### Searching among crystals of space group P1 for a crystal with a prescribed band gap

In this protocol the band gap of 14 crystals of space group P1 is calculated one crystal after the other with PBE in Quantum ESPRESSO until one of them reaches 2.435 eV within 0.200 eV. The table below gives the known mean atomic mass of all candidates.

```
candidate	mean atomic mass (u)
ScAlGa4In2O12	38.6
Al3In5O12	42.4
In4Sb2AsP	101.1
Be2SiGeAs2P2	41.3
Li3TaTe4O12	45.2
HfTiSi2O8	34.2
Mg4ZrSi2SnN8	29.7
Ni4SbAsP2S4	51.8
Li3VTe4O12	38.7
ZrTiSi2O8	26.9
ScGaIn2N4	50.0
YScSiGeO7	31.5
Li3NbTe4O12	40.8
YSc2Al2InN6	36.0
```

The choice of candidate follows a trend seen in earlier results for crystals of space group P1: where the mean atomic mass is higher, the band gap is mostly smaller.

1. The search starts with Ni4SbAsP2S4, whose band gap is calculated to be 0.000 eV.
2. Since the result lies below the target, we turn to a crystal with a lower mean atomic mass, namely ZrTiSi2O8 at 26.9 u. It gives 4.111 eV.
3. By a straight line through the last two results, the target lies near a mean atomic mass of 37.1 u. YSc2Al2InN6 comes closest among the rest (36.0 u) and gives 2.421 eV.

This lies within the tolerance around the target of 2.435 eV, so this crystal is the one sought, found after three runs.